### The pressure that gives Th5Sb3 (P6_3/mcm) a chosen lattice parameter a

The task is to find a pressure for Th5Sb3 (P6_3/mcm). At that pressure, the lattice parameter a should be 9.27 Å, within 0.01 Å. Calculations with r2SCAN in the unnamed code answer this. The settings at which a calculation may be performed are restricted to 0, 2, 4 and 8 GPa.

The search begins at 0 GPa. There the value is 9.41 Å. So far the result was too high. It is known that pressure usually shortens the lattice parameters. That pointed to 4 GPa as the next setting. The run gave 9.26 Å. The target is 9.27 Å, and this is within the tolerance. We stop here. An interpolation between the runs gives a setting of about 3.73 GPa for exactly 9.27 Å.